**Searching crystals of space group P6/mmm for a target elastic constant C33**

The task is to find, among 10 crystals of space group P6/mmm, a crystal with an elastic constant C33 of 146 GPa, to within 10 GPa, calculating one candidate at a time with PET-OMAD-S in UPET 0.3.1.

The earlier calculations give us the mean nearest-neighbour distance of every candidate, as the table shows:

```
candidate  mean nearest-neighbour distance (Å)
SrZn3Cu2                                  2.64
ZnBe5                                     2.19
YH2Cl                                     2.30
SrGa2Ir3                                  2.64
Sb                                        3.08
SrGa2Ag3                                  2.79
HfTi3B8                                   1.95
NaMo3O9                                   1.97
ScH2Cl                                    2.13
LaH2Cl                                    2.46
```

We lean on earlier results for crystals of space group P6/mmm here, which show that those with a larger mean nearest-neighbour distance mostly have a lower elastic constant C33. We start with YH2Cl, and its elastic constant C33 comes out as 243 GPa. The value lies above the target. A crystal with a larger mean nearest-neighbour distance should help, so SrZn3Cu2 (2.64 Å) is next, giving 140 GPa. That matches the target of 146 GPa, so this is the crystal the search was after.